The aim is to find, by calculation with PBEsol in GPAW, the share of Ga replaced by Al for which the band gap of Ga2SeS (single layer) equals 1.850 eV within 0.001 eV. Calculations are available at 0, 16.7, 50, 83.3 and 100 % and at no other settings.

The search opens with a run at 0 %, which gives 1.865 eV. The first run was placed at one end of the range of settings, and its result came out too high. Only settings on one side are left to try, so the search moves to 16.7 %, which gives 1.853 eV. Still short of the target after a step in the correct direction, the search continues at 50 %, which gives 1.850 eV. This lies within the tolerance of the target, and the search ends after three runs.